At which biaxial strain in the (001) plane does the Fermi velocity of NiSi2 (fluorite) reach 6.522 ×10⁵ m/s, to within 0.005 ×10⁵ m/s? Calculations with AM05 in Quantum ESPRESSO answer this. Runs are possible only at -1.5, 0, +1.5 and +3 %.

The first run, at 0 %, gives 6.508 ×10⁵ m/s.
That is too low, and one run does not show which way to go. A second run at -1.5 % gives 6.406 ×10⁵ m/s.
The step took the value further off. On the other side, at +1.5 %, the result is 6.534 ×10⁵ m/s.
No available setting reaches 6.522 ×10⁵ m/s within the tolerance. The target sits between the neighbouring settings 0 % and +1.5 %, and a straight line between their results meets it at about +0.8 %. The nearer of the two is +1.5 %, which gives 6.534 ×10⁵ m/s.